Of 8 crystals that contain strontium, the aim was to identify one with a minimum direct gap of 4.309 eV, to within 0.070 eV. The minimum direct gap was obtained with DD-r2SCANH in VASP 6.6.1, candidate by candidate. Relaxation of the crystal structures had been carried out beforehand with r2SCAN.

The following table lists the known mean atomic mass of each candidate.

| candidate | structure | mean atomic mass (u) |
|---|---|---|
| Sr2ZrTiO6 | P4/mmm | 41.0 |
| SrC2 | C2/m | 37.2 |
| Sr2CdSe2F2 | P-4m2 | 69.1 |
| SrBi2O6 | P-31m | 66.8 |
| SrMg2AsP | P3m1 | 48.4 |
| Sr6GeO8 | Fm-3m | 48.4 |
| BaSrCu2S2F2 | P4mm | 56.8 |
| SrSiO3 | cubic perovskite | 32.7 |

Earlier results for crystals that contain strontium showed that those with a higher mean atomic mass mostly had a smaller minimum direct gap, and this guided the choice of candidates. For the first candidate, SrC2, the calculation gave a minimum direct gap of 5.340 eV. This was too high, so a crystal with a higher mean atomic mass was tried next: Sr6GeO8, with a mean atomic mass of 48.4 u. It gave 4.355 eV. It was thus the crystal the search had aimed at, and no further candidates were examined.